Calculations with r2SCAN in VASP are used to locate the biaxial strain in the (001) plane at which the band gap of TaNb2AsO10 (Pm) reaches 2.02 eV to within 0.01 eV. Runs are limited to -2.25, -1.5, -0.75 and 0 %, and no intermediate settings are available.

We begin at 0 %, which gives 1.98 eV.

A value that is too low at the outermost setting leaves only one direction for the search. The next run therefore used −1.5 %, and the value obtained was 2.07 eV.

Drawing a straight line through the two most recent points gives about −0.67 % for the target. The closest setting we can use is −0.75 %, and it yields 2.02 eV.

The deviation from the target is now within the tolerance. In all, three runs were made.